We search 13 crystals that contain phosphorus for an elastic constant C44 of 37.2 GPa within 1.0 GPa, calculating each candidate separately with PBE in GPAW.

The following table lists the mean nearest-neighbour distance for each candidate, taken from earlier calculations.

```
candidate   structure  mean nearest-neighbour distance (Å)
Ti2PBr          P-6m2                                 2.55
NaSrIn3P4       P-43m                                 2.68
Al2SbP           P3m1                                 2.47
InP          wurtzite                                 2.57
Al3AsP2          P3m1                                 2.40
K2Pb2SbP         P3m1                                 3.06
Mg2CdPI2Cl     P4/mmm                                 2.84
GaP          wurtzite                                 2.40
CaMgTi2P4      P4/mmm                                 2.61
In2AsP            R3m                                 2.60
K2Na2PBr         P4mm                                 3.03
AlIn2AsP2        P3m1                                 2.50
AlP          wurtzite                                 2.38
```

Among crystals that contain phosphorus, a larger mean nearest-neighbour distance mostly goes with a lower elastic constant C44, according to earlier results. The search uses this to pick candidates.

For K2Pb2SbP, the first candidate, the calculation yields 11.0 GPa. To raise the value, the next candidate is NaSrIn3P4, with a smaller mean nearest-neighbour distance of 2.68 Å. It gives 11.3 GPa. That is too low, so the next candidate has a smaller mean nearest-neighbour distance: AlP, at 2.38 Å. It gives 37.4 GPa. With this result inside the tolerance, the search is complete.